## Finding the biaxial strain in the (010) plane that gives ZrTi3O8 (Cm) a chosen minimum direct gap

Calculations with PBEsol in Quantum ESPRESSO 7.5 are used to find out at which biaxial strain in the (010) plane the minimum direct gap of ZrTi3O8 (Cm) equals 2.74 eV, within 0.01 eV. Only the following settings are available for runs: 0, +1, +2 and +3 %.

A first calculation at 0 % yields 2.63 eV. An initial calculation at the limit of the range gave a value below the target. Only settings in one direction are therefore left, and +2 % follows with 2.74 eV. We have reached the target of 2.74 eV within the tolerance, which ends the search.